# On the biaxial strain in the (001) plane at which Na2MgZnAs2 (P-4m2) attains a set minimum direct gap

Target: a minimum direct gap of 1.272 eV for Na2MgZnAs2 (P-4m2), within 0.007 eV, reached by adjusting the biaxial strain in the (001) plane. Each run is an HSE06@PBE calculation in GPAW. A separate PBEsol relaxation preceded these calculations. No settings other than -2, -1, 0, +1 and +2 % are available for runs.

A first run at 0 % gives 1.314 eV. The value is too high, and the direction to go is not yet clear. A second run at +2 % gives 1.251 eV. A straight line through the two latest results meets the target at about +1.3 %. The setting +1 % is taken as nearest and gives 1.284 eV. No setting meets the target. The results for the neighbouring settings +1 % and +2 % bracket 1.272 eV, yet both fall outside the tolerance. +1 % comes closest, at 1.284 eV. A straight line between the two results reaches the target near +1.4 %.